### Search for a target effective electron mass among crystals that contain arsenic

The aim is to find, among 8 crystals that contain arsenic, one with an effective electron mass of 0.11 mₑ to within 0.01 mₑ. Candidates are calculated one after another using TPSS in VASP. The crystal structures were relaxed beforehand with PBE.

Earlier calculations give the minimum direct gap of each candidate, as listed below.

<table>
<tr><th>candidate</th><th>minimum direct gap (eV)</th></tr>
<tr><td>AlGaInAs3 (Imm2)</td><td>0.44</td></tr>
<tr><td>Al2Ga3As4P (R3m)</td><td>1.02</td></tr>
<tr><td>AlIn3As2P2 (R3m)</td><td>0.47</td></tr>
<tr><td>Al2InAs2P (Imm2)</td><td>1.53</td></tr>
<tr><td>B5Sb3As2 (R3m)</td><td>0.84</td></tr>
<tr><td>Al4As3P (P3m1)</td><td>1.96</td></tr>
<tr><td>AlGa2InAs4 (Cm)</td><td>0.39</td></tr>
<tr><td>Al5Sb3As2 (R3m)</td><td>0.70</td></tr>
</table>

Earlier results for crystals that contain arsenic show that those with a larger minimum direct gap mostly have a larger effective electron mass, and this guides the choice. As a starting point, B5Sb3As2 is calculated, giving an effective electron mass of 0.31 mₑ. Too high a result leads to AlGa2InAs4, a candidate with a smaller minimum direct gap (0.39 eV). The calculation gives 0.03 mₑ. Joining the last two results by a straight line gives a minimum direct gap of roughly 0.52 eV for the target. With a minimum direct gap of 0.47 eV, AlIn3As2P2 is the closest of those left, and its result is 0.04 mₑ. Since the result falls short of the target, the next candidate is Al5Sb3As2, with a larger minimum direct gap of 0.70 eV. Its result is 0.12 mₑ. In total four runs were needed to find the crystal that was looked for.